**Reaching a target volume per atom in Mg2GeO4 (P-3m1) by varying the biaxial strain in the (0001) plane**

At which biaxial strain in the (0001) plane does the volume per atom of Mg2GeO4 (P-3m1) come to 11.346 Å³, within 0.020 Å³? This is determined here by calculations with PBE, carried out in GPAW 26.7.0. Runs can be performed at -1, -0.5, 0, +0.5 and +1 %, and at no settings in between.

A first calculation at -1 % returns 11.255 Å³.

At this point the result is too low. It is known that stretching a crystal usually gives it more volume. This points the search toward 0 %, where the value is 11.451 Å³.

According to a straight line through the previous two runs, the target lies at about -0.54 %. At -0.5 %, the setting closest to this, the calculation gives 11.349 Å³.

The value is close enough to the target, and the search ends after three runs.